Screening crystals that contain barium by mean nearest-neighbour distance

The search covers 10 crystals that contain barium and seeks a mean nearest-neighbour distance of 2.23 Å, within 0.04 Å. Each step is one PBEsol calculation in VASP. Known beforehand is the mean atomic mass of every candidate:

```json
[
  {"candidate": "Ba2SrP2O8", "structure": "R-3m", "mean atomic mass (u)": 42.48},
  {"candidate": "Ba2ScCu3O7", "structure": "Pmmm", "mean atomic mass (u)": 47.87},
  {"candidate": "BaSrHgSb2", "structure": "P3m1", "mean atomic mass (u)": 133.81},
  {"candidate": "Ba3SnS5", "structure": "I4/mcm", "mean atomic mass (u)": 76.78},
  {"candidate": "Ba2MgHgO4", "structure": "P4/mmm", "mean atomic mass (u)": 70.44},
  {"candidate": "BaMoO3", "structure": "cubic perovskite", "mean atomic mass (u)": 56.26},
  {"candidate": "BaSrZrHfO6", "structure": "R-3m", "mean atomic mass (u)": 59.07},
  {"candidate": "BaLiCl3", "structure": "cubic perovskite", "mean atomic mass (u)": 50.12},
  {"candidate": "Ba3Sr", "structure": "Fm-3m", "mean atomic mass (u)": 124.90},
  {"candidate": "BaHfS3", "structure": "cubic perovskite", "mean atomic mass (u)": 82.40}
]
```

Since earlier results for crystals that contain barium mostly pair a higher mean atomic mass with a larger mean nearest-neighbour distance, the search is guided by the mean atomic mass.

The search starts with Ba3Sr, which gives 4.18 Å.

The result is above the target. A lower mean atomic mass is needed, so Ba2SrP2O8 (42.48 u) comes next and gives 1.78 Å.

A linear estimate puts the target at a mean atomic mass of about 57.93 u. BaSrZrHfO6, at 59.07 u, is the nearest remaining candidate and gives 2.24 Å.

The search is over: this is the crystal sought. Total: three runs.